The volume per atom of BN (R3m) should come to 8.62 Å³, within 0.06 Å³. I searched for the pressure that does this, using r2SCAN+rVV10 in the unnamed code. We can only run it at 0, 0.7, 1.5, 3, 5, 7.5 and 10 GPa.

The starting point was 0 GPa, which gave 8.80 Å³. So far the value is too high. Since pressure lowers the volume per atom, the next setting should be 1.5 GPa. It gives 8.50 Å³. A linear estimate from the last two runs puts the target near 0.90 GPa. I used 0.7 GPa, the closest setting available. The result was 8.65 Å³. This lies within the tolerance of the target. The search took three runs.